This entry looks for the shear strain between [100] and [010] at which Al6Sb3As2P (Cm) has a band gap of 0.356 eV, within 0.007 eV. The runs use PBEsol in VASP. No setting other than 0, +0.75, +1.5 and +2.25 % is open for a run.

The first run, at +1.5 %, gives 0.336 eV.

This is too low. One run does not show which way to go, so a second run is made at +0.75 %. It gives 0.369 eV. +0.75 % and +1.5 % are neighbouring settings. The target of 0.356 eV lies between their results. Neither result is within the tolerance. The closer one is +0.75 %, with 0.369 eV. A straight line between the two results reaches 0.356 eV at about +1.05 %.